## Tuning the change in volume per atom of CaMg2As2 (P-3m1) through the pressure

We searched for the pressure that gave CaMg2As2 (P-3m1) a change in volume per atom of −4.8 %, within 0.2 %. The calculations used LDA in CP2K 2026.2. The available settings were 1, 2, 3 and 4 GPa. No others could be used.

A first run at 4 GPa came out at −6.2 %. The first run sat at the edge of the available settings, and its value came out too low. That left one side to search. 2 GPa came next and gave −3.3 %. Fitting a straight line to the last two points gave about 3.0 GPa. At 3 GPa, the nearest available setting, the value was −4.8 %. That met the tolerance. The search was over after three runs.